Here we search among crystals. There are 12 crystals of three elements to choose from. We want a maximum zone-centre phonon frequency without LO shift of 269 cm⁻¹ (within 20 cm⁻¹). Each calculation uses MACE 0.3.16 with MACE-MPA-0 and covers one candidate. Earlier calculations give the bulk modulus of each candidate. They are listed below.

```
candidate         structure  bulk modulus (GPa)
Mn2Zn3Ni             P4/mmm              112.32
TiCrN2             P6_3/mmc              224.39
MgZn4S5               I-4m2               67.78
YTiO3      cubic perovskite              214.27
TiMnGa2                Pmmm              113.50
Mn2AsP               Pmn2_1              114.65
GeSn3Pb4                 Cm               30.39
MgSnN2                I-42d              140.85
NiPdBi2               P-3m1               79.79
Cs6I4O                 R-3c                9.44
Ti5NbO10               Amm2              141.23
Al6Cu5Ag               Pmmm              106.73
```

In earlier results for crystals of three elements, bulk modulus and maximum zone-centre phonon frequency without LO shift mostly rise together. So we pick candidates by their bulk modulus.

First up: NiPdBi2. We get a maximum zone-centre phonon frequency without LO shift of 161 cm⁻¹.

With the result below the target, the search moved to Mn2AsP, whose bulk modulus is higher at 114.65 GPa, and obtained 332 cm⁻¹.

A linear estimate gives a bulk modulus of about 101.81 GPa. We choose Al6Cu5Ag, whose bulk modulus of 106.73 GPa is the closest remaining. The calculation gives 283 cm⁻¹.

That is our crystal. In total we made three runs.